**Finding the pressure that gives MoC (P6_3/mmc) a target density**

Goal: a density of 8.95 g/cm³ (tolerance 0.01 g/cm³) for MoC (P6_3/mmc), by adjusting the pressure. Method: PBEsol in the unnamed code. Calculations can be carried out at 0, 4, 8 and 12 GPa and at no other setting.

I started at 0 GPa and obtained 8.77 g/cm³. So far the result is too low. It is known that pressure raises the density. On that basis I continued with 8 GPa, which gave 8.95 g/cm³. The result lies within the tolerance of the target, so no further runs are needed.